## Surface energy of Bi (R-3m) as a function of thickness of a film with (10-11) faces

For Bi (R-3m), we look for the thickness of a film with (10-11) faces at which the surface energy equals 0.24 J/m² within a tolerance of 0.01 J/m². The answer is found by running PBE calculations in GPAW at several settings. The settings available for runs are 7.5, 11.3, 15.1 and 18.9 Å, and each run uses exactly one of them.

The search begins at 18.9 Å, where the result is 0.32 J/m². The search began at one end of the settings, where the result turned out too high. Only one direction was left open after that, and the following run, at 15.1 Å, gave 0.30 J/m². That step moved toward the target without reaching it. Going further in the same direction, the run at 11.3 Å gives 0.27 J/m². The last step went in the right direction but not far enough, so the next run is made further on, at 7.5 Å, and gives 0.24 J/m². That result lies close enough to the target of 0.24 J/m², and no further runs were needed.